The question is at which biaxial strain in the (0001) plane the mean nearest-neighbour distance of BeCdSeS (P3m1) reaches 2.300 Å, within 0.001 Å. I answer it with PET-OMat-S calculations in UPET 0.3.1. Only the following settings can be run: -3.6, -2.4, -1.2 and 0 %.

At 0 % the result is 2.312 Å. It is known that stretching a crystal usually moves its atoms apart. The value I have is too high, so I stepped to -1.2 % on the appropriate side and obtained 2.306 Å.

The straight line through the last two results meets the target at about -2.4 %. At -2.4 %, the closest setting, the result is 2.300 Å. This is close enough to the target of 2.300 Å, and the search ends after three runs.